Pressure as a means to set the lattice parameter a of VTe2 (P6_3mc)

For VTe2 (P6_3mc), the lattice parameter a is to reach 3.5728 Å, within 0.0020 Å. The pressure needed for this is found with rev-vdW-DF2 calculations in VASP. The available runs are limited to 0, 0.5, 1 and 2 GPa.

The first run, at 0 GPa, gives 3.5831 Å. So far the value is too high. It is known that pressure usually shortens the lattice parameters. The search therefore moves to 1 GPa, which gives 3.5680 Å.

A straight line through the last two runs reaches the target at about 0.68 GPa. The nearest setting available is 0.5 GPa. It gives 3.5738 Å. This meets the target of 3.5728 Å within the tolerance. The search is complete.